**Finding the share of Ge replaced by Si that gives Ge (P4_32_12) a chosen lattice parameter a**

Suppose we need the lattice parameter a of Ge (P4_32_12) to be 5.83 Å, to within 0.01 Å. At which share of Ge replaced by Si does that happen? Calculations with PBEsol in the unnamed code can tell us. Before you choose, check which settings are available. The calculations exist only for 0, 33.3, 50, 75 and 100 %.

Our first try is at 0 %, and it gives 5.92 Å.

With the first run at the end of the range and its value too high, the settings on one side are all that is left. The run with 33.3 % gives 5.83 Å.

That is within the tolerance of the target, so the search is finished.